### Selecting one of the germanium-doped crystals that contain selenium by change in volume per atom

This section records a search among 10 germanium-doped crystals that contain selenium for one with a change in volume per atom of −1.92 %, within 0.10 %. Each candidate was calculated in turn with r2SCAN+D3(BJ) in VASP.

Values of the distance to the site's neighbours from earlier calculations are available for all candidates. They are listed here.

| candidate | crystal structure | defect | mean distance to neighbours (Å) |
|---|---|---|---|
| Bi4As2Se3 | P-3m1 | Ge-doped, cell of 36 atoms | 2.94 |
| Ga4TeSe2S | P3m1 | Ge-doped, cell of 32 atoms | 2.48 |
| Sb2TeSe2 | R-3m | Ge-doped, cell of 35 atoms | 2.88 |
| Sb2Te2Se | R-3m | Ge-doped, cell of 35 atoms | 2.97 |
| HgSe | P3_221 | Ge-doped, cell of 24 atoms | 2.54 |
| BiSbTe2Se | Cm | Ge-doped, cell of 30 atoms | 2.99 |
| Al2TeSe | P3m1 | Ge-doped, cell of 32 atoms | 2.58 |
| Bi4Se3 | R-3m | Ge-doped, cell of 28 atoms | 2.93 |
| BiSb3Te5Se | R3m | Ge-doped, cell of 30 atoms | 2.99 |
| HfSeS | P-3m1 | Ge-doped, cell of 24 atoms | 2.47 |

For germanium-doped crystals that contain selenium, earlier results indicate that a larger distance to the site's neighbours mostly goes with a smaller value of change in volume per atom, and I chose the candidates with this in mind.

A first run for Ge-doped Sb2Te2Se gives −1.26 %.

Since the result is too high, the next candidate has a larger distance to the site's neighbours. I chose Ge-doped BiSbTe2Se (2.99 Å), which gives −1.91 %.

This is the crystal sought, with a value that matches −1.92 % within the tolerance.